# Searching crystals of space group Pmm2 that contain nitrogen for a given minimum optical phonon frequency

This search looks for a crystal with a minimum optical phonon frequency of 129.15 cm⁻¹, within 5.00 cm⁻¹, among 8 crystals of space group Pmm2 that contain nitrogen. The minimum optical phonon frequency is calculated with PET-OMat-S in UPET 0.3.1, one candidate at a time. Earlier calculations provide the starting data. The table lists the bulk modulus for each candidate.

```json
[
  {"candidate": "Ga6As4PN", "bulk modulus (GPa)": 69.2},
  {"candidate": "Zr2HfVN4", "bulk modulus (GPa)": 233.8},
  {"candidate": "TaVN2", "bulk modulus (GPa)": 331.6},
  {"candidate": "HfTa2NbN4", "bulk modulus (GPa)": 306.9},
  {"candidate": "TaMoN2", "bulk modulus (GPa)": 353.8},
  {"candidate": "YScIn2N4", "bulk modulus (GPa)": 157.6},
  {"candidate": "TaWCN", "bulk modulus (GPa)": 362.0},
  {"candidate": "VMoN2", "bulk modulus (GPa)": 355.9}
]
```

For crystals of space group Pmm2 that contain nitrogen, earlier results show a trend. Where the bulk modulus is higher, the minimum optical phonon frequency is mostly higher. The choice of candidates follows this trend.

The first candidate is VMoN2. Its minimum optical phonon frequency comes out as 224.13 cm⁻¹.

Since the value is too high, the next crystal needs a lower bulk modulus. YScIn2N4 has a bulk modulus of 157.6 GPa. Its calculated value is 93.69 cm⁻¹.

A straight line through the last two results puts the target at a bulk modulus of about 211.5 GPa. Among the remaining candidates, Zr2HfVN4 comes nearest, at 233.8 GPa. It gives 97.59 cm⁻¹.

This result is too low. The next candidate therefore has a higher bulk modulus. It is HfTa2NbN4, with a bulk modulus of 306.9 GPa. Its result is 136.75 cm⁻¹.

No crystal meeting the target of 129.15 cm⁻¹ was found. The search rule and the computed results narrow the bulk modulus to the range from 233.8 GPa to 306.9 GPa. None of the candidates not yet computed lies within that range. The closest computed value was 136.75 cm⁻¹, for HfTa2NbN4.